### Picking one of the crystals that contain potassium by its effective electron mass

Here the question is which crystal among 12 crystals that contain potassium reaches an effective electron mass of 0.249 mₑ, within 0.010 mₑ. We calculate the effective electron mass candidate by candidate with PBE in VASP. The following table shows the band gap for each candidate, as obtained in earlier calculations.

| candidate | structure | band gap (eV) |
|---|---|---|
| K2CO3 | C2/c | 3.75 |
| K2Si2Sn2O7 | P-3m1 | 2.73 |
| KMg4AsO3 | P-6m2 | 1.26 |
| Cs3KAg2As2 | Pm | 0.90 |
| KLiHfN2 | P-4m2 | 1.77 |
| KScSn2O6 | P4/mmm | 1.22 |
| K2Li2GeSe4 | Fddd | 1.34 |
| KPbCl3 | cubic perovskite | 2.17 |
| K5NaSe3 | P-62m | 1.17 |
| KLi6BiO6 | R-3m | 1.52 |
| KAs4IO6 | P6/mmm | 2.34 |
| KScSn2O6 | Amm2 | 0.93 |

We can guide the search with a trend seen in earlier results for crystals that contain potassium: where the band gap is larger, the effective electron mass is mostly larger as well.

1. We begin the search with KScSn2O6 (Amm2), obtaining an effective electron mass of 0.218 mₑ.
2. Too low. A crystal with a larger band gap should bring us closer, so we try KScSn2O6 (P4/mmm) with 1.22 eV, which gives 0.214 mₑ.
3. Against our expectation, the result for KScSn2O6 (P4/mmm) moved away from the target, a reminder that the band gap is only a rough guide. The search continues. Because the value is below the target, we look for a larger band gap and take K2Li2GeSe4 (1.34 eV). Its result is 0.246 mₑ.

That makes this crystal the one sought, and no further candidates need to be checked.